Using PET-MAD-S 1.6 in UPET 0.3.1, we calculate the shear modulus of 10 crystals of space group Pm that contain phosphorus one by one until a value of 40.42 GPa, within 2.00 GPa, is found. Earlier calculations provide the volume per atom of each candidate, listed as follows.

```
candidate,volume per atom (Å³)
Ga4In6Sb3AsP6,26.356
Al2Ga3In2BP8,20.354
In6Sb3As2P,31.033
AlGa7SbAs5P2,22.880
Ga2In2SbP3,24.842
Al2Ga2PN3,12.792
ZrHfAs2P2,17.850
B8PN7,6.556
AlInSbP,27.279
AlGa5As3P3,21.534
```

Earlier results for crystals of space group Pm that contain phosphorus link a larger volume per atom to a lower shear modulus in most cases, and the candidates are chosen accordingly.

The first candidate is AlGa5As3P3, with a calculated shear modulus of 44.06 GPa.

To lower the result, we select AlGa7SbAs5P2, with a larger volume per atom of 22.880 Å³. Its value is 40.67 GPa.

This crystal meets the target, and no further candidates are examined.